At what biaxial strain in the (001) plane is the band gap of GdBi2ClO4 (P4/mmm) equal to 1.01 eV, within 0.01 eV? We answer with PBEsol runs in the unnamed plane-wave code. The search is restricted to -3, -2, -1 and 0 %, since no other settings can be run.

Start at 0 %: the result is 0.79 eV. An end setting was used first and its value is too low. Only one side is left to search, and −1 % comes next, with 0.86 eV.

Drawing a straight line through the last two points puts the target near −3.1 %. We run the nearest setting, −3 %, and get 1.01 eV. The result meets the target 1.01 eV within the tolerance, so no further run is needed.